For HfO2 (Pca2_1), the aim is a mean nearest-neighbour distance of 2.0479 Å, within 0.0010 Å, and the quantity to be varied is the biaxial strain in the (001) plane. The calculations were carried out at the PBEsol level in Quantum ESPRESSO. Calculations are, however, available only at -1.5, -0.75, 0, +0.75 and +1.5 %, so the answer must be drawn from these settings alone.

The calculation at 0 % returns 2.0612 Å.

-1.5 % is the setting taken next. The reasoning is straightforward: the value is at present too high, and stretching a crystal usually moves its atoms apart. At -1.5 % the calculation gives 2.0485 Å.

This falls within the tolerance, and the search concludes after two runs.